We search 8 single layers for an electron affinity of 5.71 eV, allowing 0.07 eV. One candidate at a time is calculated with r2SCAN+rVV10 in VASP. The geometries are those obtained by relaxing each crystal with PBE+D3(BJ). From earlier calculations, the candidates have the following band gaps:

| candidate | band gap (eV) |
|---|---|
| TiBrN | 0.9 |
| MnBi2Te4 | 1.0 |
| ZrBrN | 1.9 |
| TiSn2S6 | 0.9 |
| SiGe2P3 | 2.0 |
| NiPS3 | 0.8 |
| SbAsI6 | 2.3 |
| HfBrN | 2.3 |

Guide for the search: in earlier results for single layers, a larger band gap mostly came with a smaller electron affinity.

The calculation for SbAsI6, the first candidate, gives 3.93 eV. This is too low, so the next candidate has a smaller band gap: TiBrN, at 0.9 eV. It gives 5.67 eV. This is the crystal sought. It was found after two runs.